**Finding the strain along [001] under uniaxial stress at which TiNbCo6 (P4/mmm) reaches a target transverse strain**

Find the strain along [001] under uniaxial stress at which TiNbCo6 (P4/mmm) has a transverse strain of -0.651 %, within 0.070 %. The runs use SevenNet-0 in SevenNet 0.13.0. The available settings are limited to -2, -1, +1 and +2 %.

The first run, at -2 %, gives 0.857 %.
Because a crystal that is stretched in one direction usually shrinks across it, a result that is too high calls for -1 % next. It gives 0.407 %.
Drawing a straight line through the last two points puts the target near +1.4 %. We run the nearest setting, +1 %, and get -0.422 %.
The last two runs, joined by a straight line, meet the target at about +1.6 %. At +2 %, the nearest setting, the result is -0.791 %.
Between +1 % and +2 % the result passes -0.651 %, but no available setting lies within the tolerance. Best: +2 %, giving -0.791 %. A straight line through the two results gives about +1.6 % for -0.651 %.

For reference, all runs of this exercise are tabulated below in the order performed.

| strain (%) | transverse strain (%) |
|---|---|
| -2 | 0.857 |
| -1 | 0.407 |
| 1 | -0.422 |
| 2 | -0.791 |